### Selecting one of the crystals that contain zinc by Debye temperature

The aim is to find which of 11 crystals that contain zinc has a Debye temperature of 200 K, to within 4 K. The Debye temperature is calculated for one candidate at a time with Stillinger-Weber in LAMMPS.

The volume per atom of each candidate is known from earlier calculations and is listed below.

| candidate | structure | volume per atom (Å³) |
|---|---|---|
| ZnCdHgS3 | P3m1 | 23.09 |
| Zn5Te2Se2S | Cm | 24.53 |
| Zn2Cd2Se3S | Pm | 24.43 |
| ZnCdHg4Te6 | Cm | 32.80 |
| Zn2CdTe3 | P3m1 | 30.13 |
| Zn4HgTe5 | Imm2 | 29.38 |
| ZnHg2S3 | Imm2 | 23.19 |
| Zn4Te3Se | I-42m | 26.88 |
| Zn2CdTe3 | Cmc2_1 | 30.15 |
| Zn4TeSeS2 | P-4m2 | 22.97 |
| ZnCd4Se3S2 | Cm | 25.44 |

In earlier work on crystals that contain zinc, those with a larger volume per atom were mostly found to have a lower Debye temperature. Candidates are picked with this in mind.

A first calculation, for ZnCd4Se3S2, returns 288 K. This is too high, so a crystal with a larger volume per atom comes next: Zn2CdTe3 (Cmc2_1), whose volume per atom is 30.15 Å³. It gives 201 K. This is the crystal that was sought, and the search ends here.